Which of 11 crystals of three elements has an effective electron mass of 0.580 mₑ, within 0.030 mₑ? We calculate the effective electron mass with PBEsol in Quantum ESPRESSO, one candidate at a time.

For each candidate, the minimum direct gap is already known from earlier calculations:

<table>
<tr><th>candidate</th><th>structure</th><th>minimum direct gap (eV)</th></tr>
<tr><td>CuAgO</td><td>Cmme</td><td>0.37</td></tr>
<tr><td>LiInO2</td><td>P6_3/mmc</td><td>1.92</td></tr>
<tr><td>LaScO3</td><td>P2/m</td><td>3.06</td></tr>
<tr><td>GaAlSb2</td><td>Cm</td><td>0.35</td></tr>
<tr><td>MgSiS3</td><td>R-3</td><td>1.81</td></tr>
<tr><td>Ga5As3P2</td><td>Cm</td><td>0.92</td></tr>
<tr><td>MgHgS2</td><td>P3m1</td><td>0.70</td></tr>
<tr><td>Si3SnO8</td><td>C2</td><td>3.54</td></tr>
<tr><td>Mg2FeH6</td><td>Fm-3m</td><td>1.81</td></tr>
<tr><td>Sr2CaO3</td><td>P-3m1</td><td>3.41</td></tr>
<tr><td>BaTiO3</td><td>P4mm</td><td>2.23</td></tr>
</table>

Earlier results for crystals of three elements show that those with a larger minimum direct gap mostly have a larger effective electron mass, and this guides the choice of the next candidate.

Starting with Ga5As3P2, we find an effective electron mass of 0.058 mₑ.

The result lies below the target. We therefore turn to BaTiO3, whose minimum direct gap of 2.23 eV is larger, and obtain 0.595 mₑ.

This value meets the target of 0.580 mₑ, so the search has found its crystal.